Calculations with PBE in the unnamed code are used to answer one question: at which strain along [001] under uniaxial stress does TiNb2N3 (Immm) reach a uniaxial stress of -6.65 GPa, within 0.60 GPa? Runs can only be made at -2, -1, +1 and +2 %.

A first calculation at +1 % gives 3.29 GPa. Here the result is too high. Since more stretching needs more tensile stress, we can tell where to look rather than guess. The next run uses -1 %, and it yields -3.31 GPa.

From the last two points, a straight line predicts the target at roughly -2.0 %. At -2 %, the nearest available setting, we get -6.48 GPa. That value is near enough to the target, so we stop after three runs.